The volume per atom as a search criterion across crystals of four elements

The goal is a volume per atom of 30.52 Å³, within 0.80 Å³. We test 10 crystals of four elements one by one, using PBE in VASP.

Below, each candidate appears with its known mean atomic mass.

| candidate | structure | mean atomic mass (u) |
|---|---|---|
| Pr3Al4Ga4Fe3 | Immm | 70 |
| MnNi4SiC2 | I4/mcm | 43 |
| Ir2RuWO8 | Pmmm | 66 |
| BaSrCu2O4 | Amm2 | 52 |
| SmFe4Co5Ge4 | I4/mcm | 68 |
| In4SbAs2P | Pm | 95 |
| GaNi3Cu6Pd4 | R3 | 75 |
| HfSiSn2O8 | P-1 | 48 |
| VFeNiSi | I-4m2 | 48 |
| Cs2Zn3SeN2 | P6/mmm | 71 |

Among crystals of four elements, those with a higher mean atomic mass mostly have a larger volume per atom, according to earlier results. The search uses this trend.

For MnNi4SiC2, the first candidate, the volume per atom is 9.75 Å³.

Since the value is too low, we try GaNi3Cu6Pd4. Its mean atomic mass of 75 u is higher. The result is 13.02 Å³.

Since this is too low, a crystal with a higher mean atomic mass is taken next: In4SbAs2P, with a mean atomic mass of 95 u, which gives 30.41 Å³.

This is the crystal sought. In total, three runs were made.